# Tuning the maximum gap near the Fermi level of MgZnSe2 (R3m) by share of Se replaced by P

The target is a maximum gap near the Fermi level of 1.01 eV for MgZnSe2 (R3m), with a tolerance of 0.03 eV. The setting varied is the share of Se replaced by P. Each run uses PBEsol in VASP. The set of possible settings was limited to 0, 7.14, 12.5 and 25 %.

We begin at 7.14 %. The result is 1.35 eV. The target is lower than this. A second point at 25 % is taken to find the direction. It returns 1.01 eV. This is close enough to the target value of 1.01 eV. The search therefore ends.